Which of the 9 crystals that contain thallium has an elastic constant C11 within 3.0 GPa of 35.1 GPa? I calculated the candidates in turn with PBEsol, using the unnamed code.

The table below gives the mean nearest-neighbour distance of the candidates, taken from earlier calculations.

```
candidate          mean nearest-neighbour distance (Å)
Tl2CuAgTe4 (I-4)                                 2.655
Zr2TlC (P6_3/mmc)                                2.505
VTl2CS (P-6m2)                                   2.451
ZnTlAsSe (R3m)                                   2.507
TlBiS2 (P6_3/mmc)                                2.903
KIn2TlC2 (P-6m2)                                 2.549
GaTlTe2 (I4/mcm)                                 2.836
Tl3SbSe3 (R3m)                                   2.815
GaTlCu2S4 (I-42m)                                2.315
```

Among crystals that contain thallium, a larger mean nearest-neighbour distance has generally gone together with a lower elastic constant C11 in earlier results. The selection here is guided accordingly.

For the first candidate, VTl2CS, the elastic constant C11 comes out as 125.4 GPa. The value is too high. Moving to a larger mean nearest-neighbour distance, the next candidate was Tl2CuAgTe4, with 2.655 Å, and it gave 53.8 GPa. That is too high, so the next candidate should have a larger mean nearest-neighbour distance: Tl3SbSe3, at 2.815 Å. It gave 36.8 GPa. The result agrees with 35.1 GPa, which identifies this crystal as the one sought.